Candidate search for a given band gap among crystals that contain silicon

11 crystals that contain silicon are candidates. Goal: band gap 4.711 eV within 0.100 eV. The band gap of each is computed in turn with PBE in GPAW. Structures: relaxed with PBEsol prior to these calculations. Known mean atomic mass for all candidates:

```
candidate            mean atomic mass (u)
Zn4Si2GeSnN8 (P1)                   38.82
Co2Ni2SiGe (P3m1)                   55.99
SiGeC (P3m1)                        37.58
Ta3WSi4C8 (I-4m2)                   58.44
Na2Ga2SiGe3O12 (P1)                 31.17
Si2Ge3Sn3 (P3m1)                    78.77
Li8SiO6 (P6_3cm)                    11.97
Co4SiGe (Pmc2_1)                    56.07
Sc2Ga2SiO8 (C2/m)                   29.65
SiPbS4 (I-4)                        60.59
NaGaSiGeO6 (C2)                     28.94
```

For crystals that contain silicon, earlier results indicate that band gaps mostly fall as mean atomic masses rise. Candidates are chosen accordingly.

1. The first candidate is NaGaSiGeO6, with a band gap of 3.525 eV.
2. That is too low. Next comes a crystal with a lower mean atomic mass: Li8SiO6, at 11.97 u. It gives 4.690 eV.

This crystal matches the target of 4.711 eV. The search ends after two runs.